At what share of P replaced by Sb does the lattice parameter a of Al2AsP (R3m) come to 4.0581 Å, within 0.0100 Å? This is settled by calculations with GPAW using PBE. Because runs can be performed only at 0, 33.3, 66.7 and 100 %, the discussion that follows is confined to these settings.

The opening run is made at 66.7 % and returns 4.1412 Å. This value is too high, and since a single run cannot show which direction to take, a second run is made at 0 %, giving 3.9748 Å. A linear estimate based on the two latest runs gives roughly 33 %, and the calculation at the closest available setting, 33.3 %, returns 4.0567 Å. The result is therefore close enough to the target, and the search concluded after three runs.